### A search among crystals that contain nickel for a chosen band gap

PBEsol+DMFT calculations in w2dynamics 1.1.5 on the bands of Quantum ESPRESSO 7.5, done one candidate at a time, are used to find which of 12 crystals that contain nickel has a band gap within 0.2 eV of 2.4 eV. The atomic positions and cell shapes had already been relaxed with HSE06, not with the method used for these calculations. The DMFT results are for the paramagnetic state at 600 K.

We already have the mean atomic mass for each crystal, as follows.

\begin{tabular}{lrr}
\hline
candidate & structure & mean atomic mass (u) \\
\hline
NiMoO4 & Cmcm & 36 \\
Mg2NiO3 & Immm & 26 \\
La2NiSe4 & I4/mmm & 93 \\
ZrNiO3 & R-3 & 40 \\
BaY2NiO5 & Immm & 50 \\
Lu2NiO4 & I4/mmm & 68 \\
ZrNiGe & half-Heusler & 74 \\
Sr3NiO4 & Pm-3m & 48 \\
NiWO4 & P2/c & 51 \\
Y2NiO4 & I4/mmm & 43 \\
MgNiO3 & R-3 & 26 \\
SrNiO3 & P6\_3mc & 39 \\
\hline
\end{tabular}

We can use a trend from earlier results for crystals that contain nickel: those with a higher mean atomic mass mostly show a smaller band gap. First, ZrNiGe is calculated, with a result of 0.6 eV. The result lies below the target, so we pick BaY2NiO5, whose mean atomic mass of 50 u is lower. Its result is 2.5 eV. The result is within the tolerance, so this is the crystal we were looking for.